**The linear thermal expansion coefficient at 300 K of crystals with the rock-salt structure and the search for a match**

We want a crystal with a linear thermal expansion coefficient at 300 K of 10.18 ×10⁻⁶/K, to within 0.30 ×10⁻⁶/K, from a list of 10 crystals with the rock-salt structure. The calculations, with LDA in VASP, go one candidate at a time. Previous calculations have established the Debye temperature of every candidate. These values are collected in the following table.

```
candidate  elastic Debye temperature (K)
CaSe                              346.41
SrSe                              275.67
ScN                               926.02
SrS                               346.23
ScAs                              420.60
SnTe                              232.75
LiI                               221.09
BaSe                              218.92
CaO                               697.05
PbSe                              210.58
```

In earlier results for crystals with the rock-salt structure, the Debye temperature and the linear thermal expansion coefficient at 300 K have mostly moved in opposite directions, so that a higher Debye temperature meant a smaller linear thermal expansion coefficient at 300 K. The search follows this trend.

1. We start with PbSe. Its linear thermal expansion coefficient at 300 K is 17.02 ×10⁻⁶/K.
2. The result is above the target. Turning to a crystal with a higher Debye temperature, we pick CaSe (346.41 K) and get 13.61 ×10⁻⁶/K.
3. Joining the last two results with a straight line points to a Debye temperature near 483.04 K. The closest remaining candidate is ScAs, at 420.60 K, which yields 10.22 ×10⁻⁶/K.

This is close enough to the target of 10.18 ×10⁻⁶/K, so this crystal is the one the search was looking for, found after three runs.